**Which biaxial strain in the (001) plane puts the density of states near the Fermi level of Ti2WMoSi4 (Pm) where we want it**

To find the biaxial strain in the (001) plane that brings the density of states near the Fermi level of Ti2WMoSi4 (Pm) to 0.500 states/eV per atom (within 0.005 states/eV per atom), I ran a series of PBE calculations with VASP. The choice is limited to 0, +1, +2 and +3 %, so any answer has to be one of those.

A first calculation at 0 % comes out at 0.553 states/eV per atom. Too high on the first try, and that try was already at one end of the range. So the remaining candidates all lie on one side, and the next run uses +2 %, giving 0.464 states/eV per atom. A linear estimate from the last two runs says about +1.2 %. So the next run is at +1 %, the nearest available, giving 0.499 states/eV per atom. That meets the target within the tolerance, and the search ends here.

Below is a summary of every calculation mentioned above, listed in the order it was done.

```
strain (%)  DOS within 0.2 eV of the Fermi level (states/eV per atom)
0                                                               0.553
2                                                               0.464
1                                                               0.499
```